Search among crystals of two elements for a set bulk modulus

The aim is to find, among 9 crystals of two elements, one with a bulk modulus of 37.96 GPa to within 4.00 GPa. Each candidate is calculated in turn with rSCAN in GPAW 26.7.0. For each candidate, the mean nearest-neighbour distance is known from earlier calculations and is shown below.

| candidate | mean nearest-neighbour distance (Å) |
|---|---|
| CuBr (zinc blende) | 2.46 |
| BaSe (rock salt) | 3.33 |
| CuI (zinc blende) | 2.62 |
| InP (zinc blende) | 2.55 |
| AlNi (CsCl type) | 2.48 |
| CuCl (zinc blende) | 2.32 |
| PbSe (rock salt) | 3.09 |
| RbBr (rock salt) | 3.46 |
| ZnAu (CsCl type) | 2.73 |

In earlier results for crystals of two elements, the mean nearest-neighbour distance and the bulk modulus mostly moved in opposite directions, with a larger mean nearest-neighbour distance matching a lower bulk modulus. This informs which candidate comes next. The first candidate is CuCl, and its bulk modulus comes out as 58.20 GPa. Too high. The next choice is AlNi, whose mean nearest-neighbour distance of 2.48 Å is larger, and its result is 176.25 GPa. The result for AlNi moved away from the target, against the rule of thumb, so the mean nearest-neighbour distance is not all that counts. The search continues. To bring the value down, the next candidate has a larger mean nearest-neighbour distance. This is RbBr at 3.46 Å, giving 13.83 GPa. Linear estimate from the last two results: a mean nearest-neighbour distance of about 3.31 Å. The nearest remaining candidate, BaSe at 3.33 Å, gives 38.56 GPa. With this, the crystal that was looked for is found.